## Al3In2As3P2 (R3m): pressure required for a target lattice parameter c

For Al3In2As3P2 (R3m), the pressure giving a lattice parameter c of 49.942 Å within 0.070 Å is located with PBEsol calculations in the unnamed code. Runs exist for 0, 2, 4 and 8 GPa and for no other setting.

The first run, at 8 GPa, gives 48.433 Å.

2 GPa is chosen next because the value is too low and pressure usually shortens the lattice parameters. It gives 49.483 Å.

A straight line through the last two runs reaches the target at about −0.6 GPa. The nearest available setting, 0 GPa, gives 49.917 Å.

This meets the target within tolerance, which ends the search.